Among 14 crystals of space group C2/c, which one has a band gap of 2.574 eV? The tolerance is 0.100 eV. Candidates are calculated one after another with PBEsol in VASP 6.6.1. The candidates and their mean nearest-neighbour distances, known from earlier calculations, are shown in the table below.

```
candidate  mean nearest-neighbour distance (Å)
LaNbS4                                   2.454
ZrTi2N3                                  2.122
NiP2                                     2.179
Sr2MnO3                                  2.139
Nb2O5                                    1.862
MgGeO3                                   1.805
LaNbSe4                                  2.592
Zr2HfO                                   2.235
FeP4                                     2.187
Si2SnO6                                  1.668
KAgSiO3                                  1.888
Pb2TeS5                                  2.513
LaNbO4                                   1.974
BaC2S2N2                                 1.542
```

For crystals of space group C2/c, earlier results link the mean nearest-neighbour distance and the band gap. Where the mean nearest-neighbour distance is larger, the band gap is mostly smaller. This guides the selection. The calculation for KAgSiO3 comes first. It yields 1.576 eV. The target is higher than this result. A candidate with a smaller mean nearest-neighbour distance is therefore chosen. Si2SnO6, at 1.668 Å, gives 3.228 eV. From a linear estimate through the last two points, the target lies at a mean nearest-neighbour distance of about 1.755 Å. MgGeO3, at 1.805 Å, comes closest and returns 2.588 eV. This crystal meets the requirement. The search ends after three runs.